Finding the pressure that gives MoSi2 (Fddd) the wanted density

Problem: at which pressure does the density of MoSi2 (Fddd) reach 6.65 g/cm³, to within 0.02 g/cm³? We answer this with PBEsol calculations in the unnamed plane-wave code. Keep in mind that calculations are available only at -2, -1, 0, 0.3, 0.7, 1.5, 3, 5, 7.5 and 10 GPa, so the answer has to be one of these settings.

Starting at 0 GPa, we find 6.36 g/cm³. So far the result is too low. Recall that pressure raises the density. Following that, we try 0.7 GPa next and obtain 6.39 g/cm³.

Drawing a straight line through the last two results, we expect the target at about 6.77 GPa. The nearest setting we can use is 7.5 GPa, and it gives 6.57 g/cm³. From the last two runs, a linear estimate gives roughly 10.52 GPa. The closest available choice is 10 GPa, where we find 6.64 g/cm³. This is within the tolerance, so the search stops here.